# Tuning the minimum direct gap of Ge4PbO9 (C2) by strain along [100] under uniaxial stress

I need the strain along [100] under uniaxial stress at which Ge4PbO9 (C2) has a minimum direct gap of 5.520 eV, with a tolerance of 0.004 eV. To find it I ran evGW0@PBEsol calculations in VASP 6.6.1 at several settings. Before these calculations, all structures had been relaxed with r2SCAN. Runs are available only at 0, +1.2, +2.4 and +3.6 %.

At 0 % the result is 5.573 eV. The first run was at the end of the setting range, and its value was too high. With only one direction left, I moved to +2.4 %, which gave 5.519 eV. With 5.519 eV at +2.4 %, the target of 5.520 eV is met. By interpolation, the setting for exactly 5.520 eV is close to +2.36 %.